At which thickness of a film with (11-20) faces does the surface energy of InAlN2 (R3m) come to 1.525 J/m², within 0.009 J/m²? We answer this with PBEsol runs in VASP 6.6.1. We can run the calculations only at 5, 6.6, 8.3 and 9.9 Å.

We start at 8.3 Å and get 1.568 J/m². Above target, direction unknown. Second run at 5 Å: 1.717 J/m². We reverse direction and run at 9.9 Å, since the last step goes the wrong way. Result: 1.531 J/m². This meets the target of 1.525 J/m², so no further runs are needed.